Matching a set density for Lu2S3 (R-3c) by varying the share of S replaced by O

The aim is to find the share of S replaced by O at which the density of Lu2S3 (R-3c) reaches 9.73 g/cm³, to within 0.20 g/cm³. This is determined from calculations with PBEsol in VASP. The settings open to calculation are limited to 0, 16.7, 66.7, 83.3 and 100 %.

Starting at 0 %, the result is 6.41 g/cm³. A value below the target from the first run, taken at an end of the range, leaves only one direction open. Next in that direction is 66.7 %, with a result of 8.54 g/cm³. This moved towards the target but fell short. A run further on, at 83.3 %, gives 9.00 g/cm³. The last step went the right way but not far enough, so the next run is at 100 %. It gives 9.79 g/cm³. That is close enough to the target of 9.73 g/cm³, and the search stops after four runs.